# Target degree of spin polarisation near the Fermi level: candidates from crystals that contain iron

The question is which of 8 crystals that contain iron has a degree of spin polarisation near the Fermi level of 30.2 %, to within 0.7 %. The degree of spin polarisation near the Fermi level is calculated for one candidate at a time with LDA (VWN) in FLEUR. The geometries used here come from an earlier relaxation with r2SCAN.

The mean atomic mass is available for all the candidates, as follows.

```
candidate  structure  mean atomic mass (u)
Sr2TaFeO6     P4/mmm                  50.8
Mn5FeSn2        Amm2                  71.0
TaFePb2O6     P4/mmm                  74.7
FeNiPt2       P4/mmm                 126.2
AlFeCo2      Heusler                  50.2
Mn5FeGe2        Amm2                  59.5
Ba2NbFeO6     P4/mmm                  51.9
NbFePb2O6     P4/mmm                  65.9
```

The choice is steered by earlier results for crystals that contain iron, in which mean atomic mass and degree of spin polarisation near the Fermi level mostly rise together, a higher mean atomic mass going with a higher degree of spin polarisation near the Fermi level.

Starting with Sr2TaFeO6: 44.5 %. As the result is above the target, the next candidate should have a lower mean atomic mass. AlFeCo2, at 50.2 u, comes out at 30.4 %. This crystal is the one sought, and the search ends.